Let me now determine at which biaxial strain in the (001) plane the band gap of SrMgF4 (Cmc2_1) equals 6.57 eV to within 0.01 eV. I calculate it with PBE, running GPAW 26.7.0. The runs I have available cover -2, -1, 0, +1 and +2 % and nothing in between.

I begin at 0 %, which gives 6.71 eV. So far the result is too high, but one point alone does not show the direction. At -1 % I obtain 6.78 eV.

From a straight line through the two latest points I estimate about +2.0 %. So I run at +2 %, the nearest setting available, and find 6.57 eV. This is close enough to the target of 6.57 eV, and the search ends after three runs.